We calculate the maximum zone-centre phonon frequency without LO shift of 11 crystals of three elements one by one with MACE-MPA-0 in MACE until one reaches 252.8 cm⁻¹ within 10.0 cm⁻¹.

Previous calculations already determine the mean nearest-neighbour distance for every candidate, which the table summarises.

\begin{tabular}{lr}
\hline
candidate & mean nearest-neighbour distance (Å) \\
\hline
Nb6InPb (Pm-3) & 2.743 \\
FeMoP2 (P-3m1) & 2.296 \\
CaAl2Ga2 (Imm2) & 2.702 \\
Si6SnPb (P-42m) & 2.463 \\
TiTaN2 (Imm2) & 2.170 \\
KInS2 (I4/mcm) & 2.741 \\
TaNbW2 (P2/m) & 2.801 \\
TaRuGe (P4/nmm) & 2.547 \\
Sc2TeO2 (I4/mmm) & 2.332 \\
LuCo4Ni (P-6m2) & 2.486 \\
ZrHfC2 (P4/mmm) & 2.345 \\
\hline
\end{tabular}

Earlier results for crystals of three elements show that those with a larger mean nearest-neighbour distance mostly have a lower maximum zone-centre phonon frequency without LO shift. This guides the choice of candidates.

Our first calculation, for LuCo4Ni, gives a maximum zone-centre phonon frequency without LO shift of 287.2 cm⁻¹.

We continue with TaRuGe, whose mean nearest-neighbour distance is larger at 2.547 Å, because the last result is too high. This yields 253.3 cm⁻¹.

This crystal is the one the search looks for, so it ends here.